For Nb2Al3Cu (P6_3/mmc), I determine with HISS calculations in the unnamed plane-wave code the share of Cu replaced by Pd at which the lattice parameter c comes to 7.934 Å within 0.001 Å. I could only run calculations at 0, 8.33, 16.67 and 25 %, so the answer is restricted to these settings.

The initial run at 8.33 % gives a value of 7.938 Å. This is too high, and a single run does not show which direction to take, so I run a second calculation at 25 %. It gives 7.942 Å. The change moved away from the target. I therefore try 0 %, on the opposite side, and obtain 7.934 Å. The result agrees with 7.934 Å within the tolerance, which concluded the search. In total I made three runs.